**The minimum optical phonon frequency of YSc2N3 (C2/m) as the biaxial strain in the (001) plane is varied**

The aim was a minimum optical phonon frequency of 159 cm⁻¹ for YSc2N3 (C2/m), within 1 cm⁻¹, by varying the biaxial strain in the (001) plane. Calculations used r2SCAN in the unnamed code. Only 0, +0.5, +1 and +1.5 % are available as settings for the runs.

Starting at 0 %, we obtain 164 cm⁻¹.

Since the first run used an extreme setting and came out too high, the search could only continue in one direction. +0.5 % was next and gave 159 cm⁻¹.

This is within the tolerance, and the search ends.